### Selecting from films with (010) faces that contain tellurium by electron affinity

Among 14 films with (010) faces that contain tellurium, which reaches an electron affinity of 4.39 eV to within 0.05 eV? Calculations with VASP at the PBEsol level, one crystal at a time, decide it. Structures were relaxed beforehand with PBE.

Earlier calculations give the band gap of each candidate:

| candidate | crystal structure | film | band gap (eV) |
|---|---|---|---|
| Ge2BiSbTe5(010) | Cm | 12.3 Å | 0.67 |
| Ga4TeSe5(010) | – | 12 Å, Te at the surface | 1.11 |
| ZnBe3TeSe2S(010) | Cm | 3.8 Å | 1.74 |
| BiSbTe2S(010) | C2/m | 8.4 Å | 0.91 |
| TeO2(010) | P2_12_12_1 | 7.7 Å | 2.97 |
| Sn3Te2(010) | P2_1/m | 4.0 Å | 0.27 |
| ZnCdHgTe3(010) | Cm | 6.9 Å | 1.19 |
| Ge2TeS(010) | Cm | 8.1 Å | 0.90 |
| GeSnTeS(010) | Cm | 8.4 Å | 0.81 |
| Ge3TeSeS(010) | Cm | 4.0 Å | 0.90 |
| TlAgTe(010) | Pnma | 7.4 Å | 0.91 |
| Na2Au2TeSe(010) | Amm2 | 9.3 Å | 1.96 |
| P2Te3(010) | Pnma | 5.8 Å | 0.31 |
| In2Te2S(010) | Cm | 8.5 Å | 1.28 |

Earlier results for films with (010) faces that contain tellurium show that those with a larger band gap mostly have a smaller electron affinity, which guides the choice.

Starting with Ge2BiSbTe5(010), the electron affinity comes out as 4.08 eV.

Below the target, hence Sn3Te2(010) next, whose band gap of 0.27 eV is smaller. Result: 4.42 eV.

The target, 4.39 eV, is met within tolerance, so the search ends with this crystal after two runs.